# Which pressure gives Si2GeSnO8 (Immm) the wanted lattice parameter b

I want to know at which pressure the lattice parameter b of Si2GeSnO8 (Immm) reaches 6.096 Å, within 0.005 Å. I answer this with PET-OMAD-S calculations in UPET. The available runs cover 0, 3, 6, 9 and 12 GPa and nothing in between.

Starting at 0 GPa, I obtain 6.150 Å. With the value too high, I used what is known from physics: pressure usually shortens the lattice parameters. That pointed me to 6 GPa, and the run gave 6.097 Å. That is close enough, so no further runs were needed.